The question is at which biaxial strain in the (111) plane the volume per atom of Si (diamond) reaches 20.04 Å³, within 0.06 Å³. This can be answered with calculations using SevenNet-l3i5 in SevenNet. The set of settings is fixed at -1.5, 0, +1.5 and +3 %, and runs outside that set are not possible.

The first run, at 0 %, gives 20.42 Å³.

So far the result is too high, and because stretching a crystal usually gives it more volume, the search moves to -1.5 %. That run gives 20.01 Å³.

That falls within the tolerance around the target, which ends the search.

Exactly 20.04 Å³ would lie at about -1.39 %, judging by interpolation between the runs.